At what strain along [11-20] under uniaxial stress does the volume per atom of SiGe2Sn (P3m1) reach 25.944 Å³, within 0.020 Å³? Calculations with GFN1-xTB in tblite 0.8.0 answer this question. The settings open to calculation are -1.5, 0, +1.5 and +3 %.

A first calculation at 0 % gives 25.748 Å³. The value so far is too low. It is known that stretching a crystal usually gives it more volume. The next setting is therefore +1.5 %, on the side this points to. It gives 25.862 Å³. By a linear estimate, the target lies at about +2.6 %. The closest setting we can use is +3 %, which gives 25.948 Å³. This lies within the tolerance. The search ends here.